# Selecting from crystals of space group P6/mmm by density of states near the Fermi level

Which of 11 crystals of space group P6/mmm has a density of states near the Fermi level of 0.93 states/eV per atom, within 0.03 states/eV per atom? The density of states near the Fermi level is calculated for one candidate at a time with PBE in GPAW. Structural relaxation preceded the calculations and was done with PBEsol.

Known values of mean atomic mass for all candidates:

```
candidate,mean atomic mass (u)
TaB2,67.52
TiC2,23.96
TiB2,23.16
LuNi5,78.07
YRu3Si2,74.71
Ni,58.69
LaAl3Pd2,72.12
ZrBe5,22.71
NbB2,38.18
VB2,24.19
Ti,47.87
```

Among crystals of space group P6/mmm, a higher mean atomic mass has mostly gone with a higher density of states near the Fermi level in earlier results, and the search uses this as a guide.

1. For ZrBe5, the first candidate, the result is 0.25 states/eV per atom.
2. The next candidate, Ti, has a higher mean atomic mass (47.87 u), as the last result was too low. It gives 0.94 states/eV per atom.

The target of 0.93 states/eV per atom is met within the tolerance by this crystal, and no further candidates are needed.